**Which biaxial strain in the (001) plane gives Ba2ZrTiO6 (Pmm2) the band gap we want?**

At which biaxial strain in the (001) plane does the band gap of Ba2ZrTiO6 (Pmm2) reach 2.410 eV, within 0.007 eV? I answer this with PBEsol calculations in VASP 6.6.1. Keep in mind that the calculations cover just -3, -2, -1 and 0 %. Values in between were not computed.

The first calculation is at 0 %. It gives 2.325 eV.

Because the first setting was already the last one available in its direction, a value that is too low leaves me with one side to search. I pick −1 % and obtain 2.365 eV.

I fit a straight line to the last two runs and read off about −2.1 %. The run at −2 %, the nearest available setting, gives 2.411 eV.

The result lies within the tolerance, so I am done after three runs.